Which of these 11 crystals that contain sulfur has a minimum direct gap of 2.19 eV, within 0.10 eV? We calculate the minimum direct gap for one candidate at a time, using TASK in GPAW 26.7.0. Before these calculations, the crystal structures had been relaxed with a different method, r2SCAN. Before we start, the table shows the known mean atomic mass of every candidate.

| candidate | mean atomic mass (u) |
|---|---|
| TiCu2HgS4 (I-42m) | 63 |
| CdPb3Te2S2 (Cmm2) | 132 |
| Zn3TeS2 (I-4m2) | 65 |
| AlAsS4 (I-4) | 38 |
| AlAgS2 (R-3m) | 50 |
| NaIrS2 (P-3m1) | 70 |
| MgS (P4_2/mnm) | 28 |
| GaAuHg2Se3S (Cm) | 117 |
| SnS2 (Fd-3m) | 61 |
| MgPbSeS (Pmm2) | 86 |
| CdPbS2 (I4/mcm) | 96 |

For crystals that contain sulfur, a higher mean atomic mass mostly goes with a smaller minimum direct gap, as earlier results show. That helps us decide which candidate to try. First we calculate TiCu2HgS4 and get a minimum direct gap of 0.67 eV. To bring the value up, we go to a crystal with a lower mean atomic mass: MgS, at 28 u. This gives 6.04 eV. A straight line through the last two results puts the target at a mean atomic mass of about 53 u. Of the crystals left, AlAgS2 comes nearest, with 50 u, and it gives 3.30 eV. The linear estimate from the last two results is a mean atomic mass of about 59 u. Among those left, SnS2 is nearest at 61 u, and its result is 2.13 eV. This is the one we were after, with the target of 2.19 eV met, and the search ends after four runs.